At which pressure does the mean nearest-neighbour distance of FeB4 (Pnnm) reach 1.7475 Å, within 0.0007 Å? Calculations with PBEsol in Quantum ESPRESSO 7.5 answer this. The possible settings are 0, 2.5, 5, 7.5 and 10 GPa. Values between them were not calculated.

The search starts at 5 GPa. This gives 1.7503 Å.

The last result was too high. In general, pressure usually brings the atoms closer together. This led to 7.5 GPa as the next setting, with a result of 1.7471 Å.

The value is within the tolerance of the target, so the search stopped.

Interpolating between the runs, exactly 1.7475 Å corresponds to about 7.19 GPa.